Goal: find, among 14 crystals that contain tin, a crystal whose band gap is 2.31 eV give or take 0.09 eV. Method: LDA, code: FLEUR, one crystal per run. Before these calculations, all structures had been relaxed with HSE06. The candidates and their known mean atomic mass are listed in the table below.

```
candidate   structure  mean atomic mass (u)
Ba3SnO4          Amm2                    74
SnS2            Fd-3m                    61
SiGe2SnC4  I2_12_12_1                    43
Sn2SeS3          R-3m                    69
TiSnO4          I-4m2                    38
Sn4TeSeS6         R3m                    73
CdSnO3            R3c                    56
Zn2GeSnO6          R3                    42
ZnAg2SnS4         I-4                    66
GeSnC2          P-4m2                    54
Ca3SnO          Pm-3m                    51
Sr2TiSnO6       Fm-3m                    44
ZnSnO3            R3c                    46
HfZn2SnO6          R3                    52
```

To pick candidates we lean on earlier results for crystals that contain tin: those with a higher mean atomic mass mostly have a smaller band gap.

1. The first candidate is ZnAg2SnS4. Its band gap comes out as 0.39 eV.
2. The result is below the target. We move to a lower mean atomic mass and pick Zn2GeSnO6 (42 u), which gives 1.91 eV.
3. That is too low, so next we take a crystal with a lower mean atomic mass: TiSnO4, whose mean atomic mass is 38 u. It gives 2.36 eV.

This is within the tolerance, so the search ends with this crystal after three runs.